A target Debye temperature among crystals of space group Pm-3m

Which of these 12 crystals of space group Pm-3m has a Debye temperature of 509 K, give or take 20 K? We go through them one by one, computing the Debye temperature with PBEsol in the unnamed plane-wave code.

Each candidate's mean nearest-neighbour distance is already known from earlier calculations, and the table below lists them:

| candidate | mean nearest-neighbour distance (Å) |
|---|---|
| CsRb3H4 | 3.015 |
| La3ScO | 2.726 |
| Y3CuN | 2.537 |
| HfIn3N4 | 2.331 |
| Hf3CuN4 | 2.226 |
| ZrV3N4 | 2.114 |
| ZrHf3N4 | 2.257 |
| ThY3N4 | 2.469 |
| HfV3C4 | 2.130 |
| CdPb3Te4 | 3.170 |
| Ti3SnC | 2.272 |
| Sc3InN4 | 2.259 |

So, going by earlier results for crystals of space group Pm-3m, a larger mean nearest-neighbour distance mostly means a lower Debye temperature, and that is how the candidate is chosen.

1. The first calculation is for ZrV3N4, and the result is 803 K.
2. The value lies above the target. A crystal with a larger mean nearest-neighbour distance should help, so Y3CuN (2.537 Å) is next, giving 330 K.
3. Drawing a straight line through the last two points, the target should sit near a mean nearest-neighbour distance of 2.377 Å. The closest remaining candidate is HfIn3N4, at 2.331 Å, which gives 383 K.
4. The value is too low. The next choice is therefore HfV3C4, which has a smaller mean nearest-neighbour distance of 2.130 Å, and its result is 773 K.
5. A straight line through the last two results puts the target at a mean nearest-neighbour distance of about 2.266 Å. Among the candidates left, Ti3SnC comes nearest with 2.272 Å, and it gives 362 K.
6. Following a straight line through the last two results lands at a mean nearest-neighbour distance near 2.221 Å. Hf3CuN4, at 2.226 Å, is the nearest remaining match, and it gives 521 K.

So the search stops here, since this crystal is the one we were after, found after six runs.